I looked for the biaxial strain in the (001) plane at which the reflectance at 589 nm of Mn4Al5Co (P4/mmm) hits 51.3 % (tolerance 0.1 %), using PBEsol in VASP. Runs are only available at -0.5, 0, +0.5 and +1 %.

First run at +0.5 %, result 50.6 %. That falls short, and the direction isn't clear from one run. At -0.5 % I get 51.3 %. That is close enough, so the search stops after two runs.